Our aim was to tune the share of Hf replaced by Zr until the volume per atom of HfO2 (P2_1/c) came within 0.03 Å³ of 12.05 Å³. All runs were done in MACE 0.3.16 with MACE-MPA-0. The runs were limited to 0, 25, 50, 75 and 100 %, so no other settings were available to us.

At 75 %, the result is 12.17 Å³.

The value is above the target, but from a single run we do not know in which direction to move. A second run at 50 % gives 12.03 Å³. That is within the tolerance, so the search stops here.